The task is to find the strain along [010] under uniaxial stress at which YScTa2O8 (P2) has a volume per atom of 11.97 Å³, to within 0.01 Å³, using calculations with PBEsol in GPAW. The calculations in this exercise can only be run at the following settings: -1, 0, +1 and +2 %.

A first run at 0 % gives a value of 12.04 Å³.

Our current result is too high, and we know that stretching a crystal usually gives it more volume. This tells us which side of the range to search, and the next run, with -1 %, gives 11.97 Å³. Since the value now falls within the tolerance, no further runs are needed, and the search finishes after two runs.